**Finding the strain along [11-20] under uniaxial stress that gives Tm (hcp) a chosen mean nearest-neighbour distance**

Aim of this experiment: find the strain along [11-20] under uniaxial stress that brings the mean nearest-neighbour distance of Tm (hcp) to 3.4153 Å (tolerance 0.0050 Å). Method: PBEsol, as implemented in VASP. For this question, only the settings -3, -2, -1 and 0 % are open to us in the runs.

The starting point is 0 %, with a result of 3.5194 Å.

Known from physics: stretching a crystal usually moves its atoms apart. With the current value too high, the search moves to -2 % and obtains 3.4494 Å.

A straight line through the two latest points gives about -3.0 %. We run the nearest available setting, -3 %, and get 3.4142 Å.

With this, the target of 3.4153 Å is met within the tolerance, and the search stops.

The table below lists every run described above, in the order in which it was made.

| strain (%) | mean nearest-neighbour distance (Å) |
|---|---|
| 0 | 3.5194 |
| -2 | 3.4494 |
| -3 | 3.4142 |